Among 12 films with (100) faces that contain platinum, which has a surface energy of 2.3 J/m²? We accept a deviation of 0.1 J/m². The surface energy comes from SevenNet-l3i5 calculations in SevenNet, one candidate at a time. Earlier calculations give the mean nearest-neighbour distance of each candidate:

| candidate | crystal structure | film | mean nearest-neighbour distance (Å) |
|---|---|---|---|
| Ca2MgPdPt(100) | Imm2 | 6.5 Å | 2.7455 |
| Pt2SiGe(100) | Pmn2_1 | 3.6 Å | 2.4305 |
| NiPtSiGe(100) | Pmn2_1 | 3.6 Å | 2.3491 |
| TiPtSi2(100) | Pmn2_1 | 3.5 Å | 2.4219 |
| CePt2Si2(100) | P4/nmm | 6.3 Å | 2.5648 |
| CdPtPb(100) | P4/nmm | 9.5 Å | 2.7846 |
| ThPt2Si2(100) | P4/nmm | 8.5 Å | 2.5624 |
| Co2PtIr(100) | I-4m2 | 5.5 Å | 2.4429 |
| CoNiPt(100) | Imm2 | 4.0 Å | 2.3337 |
| NiPtSi2(100) | Pmn2_1 | 5.3 Å | 2.3272 |
| NiPtGe2(100) | Pmn2_1 | 3.6 Å | 2.4737 |
| BaPtSi3(100) | I4mm | 6.6 Å | 2.6384 |

Among films with (100) faces that contain platinum, those with a larger mean nearest-neighbour distance mostly have a lower surface energy, according to earlier results. The search follows this.

Pt2SiGe(100) is tried first. Its surface energy is 0.8 J/m².

That is too low. So we take a crystal with a smaller mean nearest-neighbour distance: CoNiPt(100), at 2.3337 Å. It gives 2.3 J/m².

This is the crystal we looked for.